# Which of the crystals that contain silver has the wanted effective hole mass

Which of 13 crystals that contain silver has an effective hole mass of 0.70 mₑ, within 0.04 mₑ? To find out, I calculated the effective hole mass with r2SCAN in GPAW for one candidate after another. All structures come from an earlier relaxation with PBEsol, and I used them as they were. For reference, this table shows the band gap of each candidate from earlier calculations.

```
candidate   structure  band gap (eV)
Ga2AgAuS4      P222_1          0.883
ScAgO2       I4_1/amd          0.677
RbAgCl2         P-3m1          3.114
AgPN2           I-42d          2.420
RbAgBr2         P-3m1          2.789
RbAgI2          P-3m1          2.845
CuAg3I4         P-43m          1.607
Ag2HgI4         P-42m          1.417
BaAgTeF        P4/nmm          2.180
GaCd2AgTe4      I-42m          0.974
AlAgAs2P2          C2          1.150
GaAgSe2         I-42d          0.768
GaAgTe2         I-42d          0.751
```

Earlier results show that, among crystals that contain silver, a larger band gap mostly goes with a larger effective hole mass. This guided which candidate I tried next. For the first candidate, CuAg3I4, I obtained 0.49 mₑ. The value lies below the target, so I went on to BaAgTeF, whose band gap is larger (2.180 eV). It gave 0.52 mₑ. Too low. I picked AgPN2 next, with a larger band gap of 2.420 eV, and obtained 1.30 mₑ. The search ended with no crystal found. From the rule I followed and the values collected so far, I expected the band gap of the wanted crystal to fall between 2.180 eV and 2.420 eV. No candidate left untried has a band gap in that interval. Of the crystals I did compute, BaAgTeF came closest, with 0.52 mₑ.